## Selecting a crystal by transverse speed of sound from a set of crystals of four elements

In this exercise we search among 10 crystals of four elements for one whose transverse speed of sound is 2.376 km/s within 0.100 km/s. Each candidate is calculated in turn with PET-OMat-S in UPET 0.3.1.

We begin with the mean atomic mass, already known for each candidate and collected in the table.

| candidate | mean atomic mass (u) |
|---|---|
| CrCdTeSe (R3m) | 92.7 |
| In4SbAsP2 (Amm2) | 89.7 |
| Si4Ge5Sn2C (P3m1) | 60.4 |
| LiHf2FeO6 (R3) | 51.6 |
| NbAlCoNi (Pmmm) | 59.4 |
| Zn2Cd2Se3S (Fmm2) | 78.1 |
| ZrNbCN (I4_1md) | 52.5 |
| GaIn4As2P3 (Imm2) | 77.2 |
| Mg4SiGe3N8 (P1) | 28.5 |
| Li5MoP2N (P4/mmm) | 23.0 |

Earlier results for crystals of four elements show that mean atomic mass and transverse speed of sound mostly move in opposite directions, so that a higher mean atomic mass tends to go with a smaller value of transverse speed of sound. We use this to guide the choice among the candidates.

The first candidate is LiHf2FeO6, and its transverse speed of sound comes out as 3.010 km/s.

The value lies above the target, so the next candidate should have a higher mean atomic mass. We take Si4Ge5Sn2C, with 60.4 u, and obtain 2.562 km/s.

Since the result is too high, we choose GaIn4As2P3, whose mean atomic mass of 77.2 u is higher. The calculation gives 2.522 km/s.

This is too high, so we turn to a crystal with a higher mean atomic mass: Zn2Cd2Se3S, whose mean atomic mass is 78.1 u. It gives 2.057 km/s.

Having completed four runs, we can state the outcome of the exercise. The rule of the search, read against the results obtained, requires a mean atomic mass between 77.2 u and 78.1 u if the crystal is to reach 2.376 km/s. Since none of the remaining candidates has a mean atomic mass in that range, the search stops here without a match, the nearest result being 2.522 km/s for GaIn4As2P3.